Adjusting pressure to reach a chosen minimum direct gap in HfSeS (C2/m)

For HfSeS (C2/m), I searched for the pressure that brings the minimum direct gap to 0.565 eV ± 0.030 eV. All runs used r2SCAN+rVV10 in VASP. In this setup, runs are possible only at 0, 1.5, 3, 4.5 and 6 GPa.

At 4.5 GPa, the first result was 0.425 eV. With the value too low and only one run done, I chose 3 GPa as a probe. It gave 0.572 eV. The result lies within the tolerance of the target, so no further runs are needed. The exact target of 0.565 eV corresponds to roughly 3.07 GPa, interpolated between the runs.